# Selection of a crystal by electron affinity from sheets that contain germanium

Target: an electron affinity of 4.38 eV, within 0.05 eV, among 9 sheets that contain germanium. Each candidate is calculated in turn with LDA in VASP.

Earlier calculations give the mean nearest-neighbour distance of each candidate, listed below.

```
candidate	form	mean nearest-neighbour distance (Å)
GeSnSe2	single layer	2.602
GeSnSe4	single layer	2.576
GeSb2Te4	single layer	2.937
Ge4Se3S	single layer	2.471
GeS	single layer	2.364
GeBi2Te4	single layer	2.993
GeC	turned 180°, C over a hollow	1.861
MgGe2O3	single layer	1.960
Sc2GeTe4	single layer	2.847
```

For sheets that contain germanium, earlier results show mean nearest-neighbour distances and electron affinities rising together in most cases, and the choice of candidates follows this.

The first candidate is GeSnSe2, with an electron affinity of 4.16 eV.

The result is too low. Next is GeSb2Te4, whose mean nearest-neighbour distance is larger (2.937 Å), giving 4.34 eV.

The result is within tolerance, and the search ends with this crystal after two runs.